**Locating the share of Al replaced by Ga at which SrAlGe (P-6m2) attains a given lattice parameter c**

The share of Al replaced by Ga at which the lattice parameter c of SrAlGe (P-6m2) attains 4.7545 Å, within 0.0030 Å, was located by means of SevenNet-l3i5 calculations in SevenNet. Runs are available at 0, 25, 50, 75 and 100 % and at no other settings.

At 75 %, the initial run gave a value of 4.7213 Å. The value is too low, and one point alone does not indicate the direction of the trend. A second run at 25 % gave 4.7557 Å. The result is within the tolerance, and no further runs were needed. In total the search took two runs.